**On the strain along [001] under uniaxial stress required for a prescribed transverse strain of Sc2Ni2Sn (P4/mbm)**

The target is a transverse strain of -0.53 % for Sc2Ni2Sn (P4/mbm), within 0.05 %. The corresponding strain along [001] under uniaxial stress is located by a sequence of PBE calculations in VASP. Within the present scheme, calculations are possible exclusively at -1.5, -0.75, +0.75 and +1.5 %.

The search begins at -0.75 %, where the value is 0.26 %.

The current value is too high. It is known that a crystal that is stretched in one direction usually shrinks across it. The search therefore moves to +0.75 %, which yields -0.25 %.

A linear estimate from the last two runs gives about +1.57 %. Since +1.5 % is the nearest available setting, it is used next, yielding -0.50 %.

The target, -0.53 %, is thus reached within the tolerance after three runs.